We need the share of Cd replaced by Hg that brings the density of MgZnCd2S4 (P3m1) to 4.56 g/cm³, within 0.08 g/cm³. Runs are made with PBEsol in VASP. Runs are possible at 0, 33.3, 50, 83.3 and 100 % only.

We begin at 100 % and get 5.56 g/cm³. Run one was made at an extreme setting and came out too high. That leaves settings on one side only. 83.3 % is next, with a result of 5.31 g/cm³.

A straight line through the last two runs reaches the target at about 33 %. The nearest available setting is 33.3 %. It gives 4.55 g/cm³. This is within the tolerance. The search ends after three runs.